Finding the pressure that gives BaSrRu2O6 (Imm2) a target density of states near the Fermi level

For BaSrRu2O6 (Imm2), we search for the pressure that gives a density of states near the Fermi level of 0.504 states/eV per atom within 0.008 states/eV per atom, using rev-vdW-DF2 in VASP 6.6.1. The crystal structures come from an earlier relaxation with PBEsol. The data set contains runs at 0, 5, 10 and 20 GPa only.

At 5 GPa, the first calculation yields 0.529 states/eV per atom.

Too high, but one run leaves the direction unknown. We therefore run at 10 GPa, which yields 0.559 states/eV per atom.

Drawing a straight line through the last two results, we expect the target at about 0.8 GPa. The run at 0 GPa, the nearest option, yields 0.505 states/eV per atom.

The result is close enough to the target, and no further run is needed.